At which biaxial strain in the (0001) plane does the volume per atom of La2ScAlO6 (R-3) come to 11.775 Å³, within 0.030 Å³? I tried to answer this with SCAN calculations in VASP 6.6.1. The settings available to me were limited to -1.6, -0.8, 0, +0.8 and +1.6 %.

My first run, at 0 %, gives 12.020 Å³. So far the value was too high. It is well established that stretching a crystal usually gives it more volume, so the next setting to try was -0.8 %, and it gave 11.894 Å³.

Fitting a straight line to the last two runs points to about -1.56 %. The nearest setting, -1.6 %, gives 11.776 Å³. That result lies within the tolerance, so three runs were all it took.